Determination of the strain along [100] under uniaxial stress at which Ti2Sn2Se3S5 (Pm) attains a prescribed volume per atom

This problem asks for the strain along [100] under uniaxial stress that brings the volume per atom of Ti2Sn2Se3S5 (Pm) to 22.09 Å³, within 0.01 Å³. Each run is a rev-vdW-DF2 calculation in VASP 6.6.1. Runs are possible at -2.4, -1.6, -0.8 and 0 %, and at no intermediate or other setting.

The first run, at 0 %, gives 22.30 Å³. The result so far is too high, and since stretching a crystal usually gives it more volume, the setting -1.6 % is the appropriate next step. It gives 22.16 Å³. Taking the last two runs and assuming a straight line, the target is expected near -2.40 %. The nearest possible setting is -2.4 %, and it gives 22.09 Å³. This result is acceptable within the tolerance, which ends the search.

A complete list of the runs, given in the order in which they were performed, is provided in the table below.

```
strain (%)  volume per atom (Å³)
0                          22.30
-1.6                       22.16
-2.4                       22.09
```